## Which share of O replaced by N yields the wanted lattice parameter c for RuO2 (rutile)

At what share of O replaced by N does RuO2 (rutile) have a lattice parameter c of 3.164 Å, within 0.002 Å? CHGNet 0.3.0 runs in the chgnet package are used to find out. At 0, 6.25, 12.5 and 25 % a run is possible, and at no other setting.

Starting at 25 % yields 3.113 Å.

Run one took an extreme setting and fell short. Settings on one side are all that is left. Trying 6.25 % gives 3.145 Å.

That step moved toward the target, not far enough. A run at 0 % yields 3.163 Å.

This lies within the tolerance. Done in three runs.